The task was to find the biaxial strain in the (0001) plane that brought the volume per atom of NiSb (NiAs type) to 17.609 Å³, within 0.020 Å³. Calculations were done with PET-OMat-S in UPET 0.3.1. Only the settings -1.5, -0.75, 0, +0.75 and +1.5 % were accessible to the calculations.

At 0 %, the first result was 17.482 Å³. Because stretching a crystal usually gives it more volume, and the value so far was too low, we moved to +0.75 %. It gave 17.596 Å³. It was within the tolerance, so the search stopped there.